## Tuning the mean nearest-neighbour distance of GeC (wurtzite) by pressure

The question is which pressure brings the mean nearest-neighbour distance of GeC (wurtzite) to 1.9522 Å, within 0.0007 Å. Each run uses PET-OMAD-S+D3(BJ) in UPET 0.3.1. Available settings for runs: 0, 1.5, 3 and 4.5 GPa, and none in between.

A first calculation at 0 GPa yields 1.9619 Å.

So far the result is too high, and pressure usually brings the atoms closer together. The search therefore moves to 3 GPa: 1.9518 Å.

That meets the target of 1.9522 Å within tolerance. The search stops here, after two runs.